The search is for one of 11 crystals of space group Pmmm with a mean nearest-neighbour distance of 2.674 Å, give or take 0.030 Å. Each candidate is calculated in turn with PBE in VASP.

Each candidate's mean atomic mass is known in advance, as the table shows:

```
candidate   mean atomic mass (u)
Fe2Co3Ag3                  76.51
Al4NiCu2Pt                 61.10
Hf2RuWN4                   87.24
HfTiSi2                    70.63
ReW6Mo                    173.15
CaCuSO                     37.92
ZnCuSO                     44.25
Ti2VWO8                    38.21
AlCuPbAs2                  89.51
Ti3GeO8                    28.69
CdCoO2                     50.84
```

Past results for crystals of space group Pmmm point the way, since a higher mean atomic mass in these crystals has mostly come with a larger mean nearest-neighbour distance.

1. First up is CdCoO2, and its mean nearest-neighbour distance is 2.269 Å.
2. The result is below the target, so we turn to a crystal with a higher mean atomic mass, namely AlCuPbAs2 (89.51 u), which gives 2.651 Å.

That settles it: this crystal is the one we were after.